This search looks for the strain along [100] under uniaxial stress that gives SrHfO3 (Imma) a transverse strain of -0.212 %, within 0.020 %. All runs use PET-MAD-S 1.6 in UPET 0.3.1. The available settings are -1, -0.5, +0.5 and +1 %. No others can be run.

First setting -0.5 %. The value comes out as 0.117 %.

A crystal that is stretched in one direction usually shrinks across it. The value so far is too high. So +0.5 % is tried next. It gives -0.112 %.

A straight line through the last two runs reaches the target at about +0.94 %. The nearest available setting is +1 %. It gives -0.225 %.

This is within the tolerance. The search ends here.